The task is to find the pressure at which H2C6S2I2O (P-1) has a lattice parameter b of 7.166 Å. A result within 0.030 Å counts. We use HSE06+D3(BJ) in the unnamed plane-wave code. The available settings are 0, 1.5, 3 and 4.5 GPa. No values in between can be computed here.

We start at 3 GPa. The result is 6.977 Å. Physics tells us that pressure usually shortens the lattice parameters. The value is too low, so we step to 0 GPa. The result is 7.471 Å. Draw a straight line through the last two runs. It reaches the target at about 1.9 GPa. The nearest available setting is 1.5 GPa. It gives 7.172 Å. That is within the tolerance, so the search ends.